## PbClF (P4/nmm): setting the density by biaxial strain in the (100) plane

For PbClF (P4/nmm), we search for the biaxial strain in the (100) plane that gives a density of 7.36 g/cm³, with a tolerance of 0.01 g/cm³. The calculations use PET-OMAD-S in UPET 0.3.1. Runs can only be done at the following settings: -3, -2, -1 and 0 %.

Starting at 0 %, we obtain 7.29 g/cm³. A value that is too low has to be corrected, and because stretching a crystal usually lowers its density, the correction means going to −2 %. That run gives 7.43 g/cm³. The linear estimate from the last two runs is about −1.0 %. At −1 %, the nearest available setting, we get 7.36 g/cm³. That falls within the tolerance, so the search is finished.